### The strain along [0001] under uniaxial stress that gives LaYAl2O6 (R32) a chosen uniaxial stress

The search varies the strain along [0001] under uniaxial stress until the uniaxial stress of LaYAl2O6 (R32) matches 2.65 GPa within 0.60 GPa, using SevenNet-0 in SevenNet. Runs are possible at -2, -1, +1 and +2 % only.

Starting at +2 %, the calculation gives 5.44 GPa. The value so far is too high. Since more stretching needs more tensile stress, the search moves to −1 %, which gives −2.81 GPa.

The last two runs, joined by a straight line, point to about +1.0 %. The search takes +1 %, the nearest available, and obtains 2.74 GPa. This result is close enough to 2.65 GPa, and the search ends after three runs.

All runs appear below in the sequence in which they were carried out.

| strain (%) | uniaxial stress (GPa) |
|---|---|
| 2 | 5.44 |
| −1 | −2.81 |
| 1 | 2.74 |